Finding the right thickness of a film with (100) faces for a chosen ionisation energy in ZnGeN2 (Pna2_1)

At which thickness of a film with (100) faces does the ionisation energy of ZnGeN2 (Pna2_1) reach 5.51 eV, give or take 0.01 eV? Calculations with PBE in Quantum ESPRESSO can answer that. The choice is limited to the settings that can actually be calculated, namely 5.5, 8.3, 11 and 13.8 Å.

A first calculation at 5.5 Å yields 5.63 eV. The opening run sat at one end of the range of settings, and its value was too high. With only one direction left to explore, we move to 8.3 Å, which produces 5.53 eV. That step went the right way but not far enough, so the next run is at 13.8 Å, further on. It gives 5.48 eV. The target sits between what 8.3 Å and 13.8 Å gave, so the next run goes in between, at 11 Å, and yields 5.51 eV. This is close enough to the target of 5.51 eV, and the search stops.